At which biaxial strain in the (0001) plane does Ge3I4Br2 (P-3m1) reach a mean nearest-neighbour distance of 3.027 Å, within 0.002 Å? We answer that by running optB88-vdW calculations in CP2K. Keep in mind that the choices are -2, -1, 0, +1 and +2 %. We can't do a run at any other setting.

First try: 0 %, which gives 3.011 Å.

We know that stretching a crystal usually moves its atoms apart. With the current value too low, the sensible next step is +2 %, and that gives 3.028 Å.

That lands inside the tolerance around the target of 3.027 Å, so we stop.